Sought: a crystal, out of 10 crystals that contain arsenic, whose net spin moment per atom is within 0.050 μB of 1.239 μB. Method: LDA. Program: CP2K 2026.2. One candidate per run. All structures had been relaxed with PBEsol before these calculations. The candidates and their density of states near the Fermi level, taken from earlier calculations:

```
candidate          DOS within 0.2 eV of the Fermi level (states/eV per atom)
Mg3V2As3 (R32)                                                         0.477
VMnAs (P4/nmm)                                                         1.075
Cr2SbAs (Pmn2_1)                                                       0.523
CrAs (Pnma)                                                            0.605
V2In3As3 (R32)                                                         0.527
CaCo2As2 (I4/mmm)                                                      0.563
CaMnAsBr (Pmm2)                                                        0.198
MnGaFeAs (P2_1)                                                        0.666
Mn2Zn2SbAs (P4mm)                                                      0.611
CsFe2As2 (I4/mmm)                                                      0.872
```

Earlier results for crystals that contain arsenic show that those with a higher density of states near the Fermi level mostly have a smaller net spin moment per atom. This guides the choice of candidates. The search begins with CsFe2As2, for which the calculated net spin moment per atom is 0.317 μB. Below target, so the next choice is Cr2SbAs, with a lower density of states near the Fermi level of 0.523 states/eV per atom. It yields 1.247 μB. The target of 1.239 μB is met by Cr2SbAs, at 1.247 μB. Total: two runs.